This section finds the pressure that gives GaIn2Te2Se (Immm) a density of 6.700 g/cm³. The tolerance is 0.020 g/cm³. PET-OMat-S calculations in UPET are used. The available settings are 0, 1, 2 and 3 GPa. No other settings can be run.

At 0 GPa, the first run gives 6.302 g/cm³. The value so far is too low. Since pressure raises the density, the next setting is 2 GPa. It gives 6.579 g/cm³. From a straight line through the last two points, the target lies at about 2.9 GPa. The run at 3 GPa gives 6.702 g/cm³. The result meets the target of 6.700 g/cm³ within the tolerance. The search ends after three runs.

All runs described above are listed here in order.

```
pressure (GPa)  density (g/cm³)
0                         6.302
2                         6.579
3                         6.702
```